I look for a band gap of 2.933 eV, within 0.100 eV, among 15 crystals that contain tin. The calculations are done with rSCAN in VASP, one crystal at a time. The geometries used here come from an earlier relaxation with PBE, which is a different method.

The table below lists the mean atomic mass of each candidate, which is already known.

```
candidate   structure  mean atomic mass (u)
SnPb4SeS4         R3m                115.47
MnCu2SnS4       I-42m                 53.62
CuAgPtSn        F-43m                121.30
CeNi4Sn          Cmmm                 82.27
Zn3Ni3Sn2        Pmm2                 76.20
MgCu4Sn         F-43m                 66.20
ZrHf2SnO8        Cmmm                 57.91
SnPb5Se2S4       C2/m                120.07
SiSn             P3m1                 73.40
SnSiO4          F-43m                 35.13
SnSiO4           P6_3                 35.13
SrAl2SnO6       P-3m1                 35.63
Sn2Te2SeS        C2/m                100.61
SiGe3Sn6          R3m                 95.82
SrSnO3           Pnma                 50.87
```

I rely on a pattern seen earlier for crystals that contain tin: those with a higher mean atomic mass mostly show a smaller band gap.

To begin, I calculate CuAgPtSn and obtain a band gap of 0.000 eV. Too low, then. I move to ZrHf2SnO8 (Cmmm), whose mean atomic mass is lower at 57.91 u, and get 3.211 eV. From a linear estimate based on the last two results, the target should lie near a mean atomic mass of 63.40 u. The closest remaining candidate is MgCu4Sn (66.20 u). It gives 0.000 eV. After three runs, I have to stop the search here. From the results so far and the rule that guided it, the crystal I want should have a mean atomic mass between 57.91 u and 66.20 u, but none of the candidates I have not yet tried falls in that range. The closest I came was ZrHf2SnO8 (Cmmm), with 3.211 eV.